The aim is a maximum zone-centre vibration frequency of 151.8 cm⁻¹ (tolerance 3.0 cm⁻¹) for LaP (rock salt), to be reached by varying the share of P replaced by As. Calculations use PBEsol in VASP. Runs can be carried out only at 0, 25, 50, 75 and 100 %, with no intermediate settings.

A first calculation at 0 % returns 222.0 cm⁻¹. The first run used a setting at one end of the available range and gave a value above the target, so only settings on one side remain. The next run, at 25 %, gives 208.6 cm⁻¹. The step was too small, though correctly directed. The next run, at 50 %, gives 196.1 cm⁻¹. The last step went in the right direction but not far enough, so 75 % is next. It gives 179.2 cm⁻¹. The result moved toward the target without reaching it. A run further on, at 100 %, returns 153.5 cm⁻¹. The search is complete after five runs, since this value matches the target within the tolerance.